Screening crystals of 5 elements for a target band gap

Task: among 11 crystals of 5 elements, find one with a band gap of 1.964 eV ± 0.100 eV. Each candidate is calculated separately with AM05 in SIESTA. Geometries come from an earlier relaxation with PBE.

The table gives the known mean atomic mass of every candidate.

| candidate | mean atomic mass (u) |
|---|---|
| MnCo2Ni2Pt2Ru (P4/mmm) | 97.68 |
| LaScTiSnO6 (F-43m) | 44.64 |
| AlPbH2O2F3 (P-1) | 36.13 |
| ZnCdSn2PbSe5 (Cm) | 101.73 |
| BaSrHfNbO6 (F-43m) | 59.23 |
| Li6La2SeC2S (Cm) | 37.88 |
| YAl4Ga2InO12 (R3) | 32.15 |
| BaSrLaRuO6 (R3) | 56.09 |
| LaTiAlSnO6 (F-43m) | 42.85 |
| Li3AlMo2As2O14 (P-1) | 27.89 |
| MnFeCo2Ni2Pt2 (P4/mmm) | 92.02 |

Guide for the choice: in earlier results for crystals of 5 elements, the band gap was mostly smaller where the mean atomic mass was higher. First run: AlPbH2O2F3, giving 4.458 eV. The value exceeds the target, so the next candidate has a higher mean atomic mass. MnFeCo2Ni2Pt2, at 92.02 u, gives 0.000 eV. A straight line through the last two results puts the target at a mean atomic mass of about 67.40 u. Nearest among the rest is BaSrHfNbO6 (59.23 u), which gives 0.000 eV. The value falls short of the target, so the next candidate has a lower mean atomic mass. LaTiAlSnO6, at 42.85 u, gives 2.006 eV. That is the crystal sought. Search complete after four runs.